Which strain along [110] under uniaxial stress gives LiZnP (half-Heusler) a minimum direct gap of 2.527 eV, within 0.008 eV? Runs with HSE06@PBE in GPAW settle it. Before these calculations, each structure was relaxed with PBEsol. Runs are possible only at the following settings: 0, +0.75, +1.5 and +2.25 %.

A run at 0 % yields 2.629 eV. Starting at the extreme setting left a value that is too high. Every remaining setting lies on one side. The next run uses +0.75 % and gives 2.578 eV.

A straight line through the last two runs reaches the target at about +1.50 %. The nearest available setting is +1.5 %, which gives 2.523 eV. That result is close enough to 2.527 eV. The search stops after three runs.